This section describes a search among 8 crystals of space group I4_1/amd for a minimum direct gap of 1.41 eV, with a tolerance of 0.08 eV. Calculations are performed with PBEsol in VASP 6.6.1, one candidate at a time. Values of mean nearest-neighbour distance from earlier calculations are given for each candidate in the following table.

| candidate | mean nearest-neighbour distance (Å) |
|---|---|
| TaBO4 | 1.567 |
| TaBiO4 | 1.939 |
| HfSiS4 | 2.203 |
| LiTlO2 | 2.252 |
| TaAlO4 | 1.781 |
| CaMoO4 | 1.865 |
| TaInO4 | 2.007 |
| TaGaO4 | 1.845 |

Among crystals of space group I4_1/amd, earlier results show that the minimum direct gap is mostly smaller where the mean nearest-neighbour distance is larger. The candidates are chosen with this in mind. A first calculation is made for TaAlO4, yielding 3.91 eV. A larger mean nearest-neighbour distance is sought in the next candidate because the last result lies above the target. This leads to LiTlO2, with 2.252 Å, which gives 1.39 eV. The search ends here, since this crystal reaches the target of 1.41 eV within the tolerance after two runs.